## The biaxial strain in the (111) plane that gives CuBC4N4 (P-43m) a chosen maximum zone-centre phonon frequency without LO shift

The target is a maximum zone-centre phonon frequency without LO shift of 2325.9 cm⁻¹ for CuBC4N4 (P-43m), within 0.8 cm⁻¹. The setting to vary is biaxial strain in the (111) plane. Each run uses r2SCAN+D3(BJ) in the unnamed plane-wave code. The settings at which a calculation may be performed are restricted to -2.4, -1.2, 0, +1.2 and +2.4 %.

At 0 %, the first run yields 2320.8 cm⁻¹.

The result falls short of the target. A second run is needed to find the direction. At +2.4 % the value is 2311.6 cm⁻¹.

A linear estimate from the last two runs points to about -1.3 %. The run at -1.2 % is the nearest possible. Its value is 2325.7 cm⁻¹.

The value is close enough to the target. No further runs are needed.